We search for the biaxial strain in the (001) plane that brings the density of ZrHf3O8 (P1) to 9.29 g/cm³, with a tolerance of 0.02 g/cm³. Each run uses r2SCAN in VASP 6.6.1. The choice of settings is limited to -1.5, -0.75, 0, +0.75 and +1.5 %.

A first run at 0 % returns 9.42 g/cm³. So far the result is too high. We know that stretching a crystal usually lowers its density. This points to +1.5 % as the next setting, which gives 9.23 g/cm³.

The last two runs define a line that meets the target near +1.03 %. Running at +0.75 %, the nearest setting, gives 9.33 g/cm³. The target of 9.29 g/cm³ falls between the results for +0.75 % and +1.5 %. These are neighbouring settings, and no setting between them is available. Neither result is close enough. The nearest is +0.75 %, with 9.33 g/cm³, and a straight line between the two results reaches the target at roughly +1.05 %.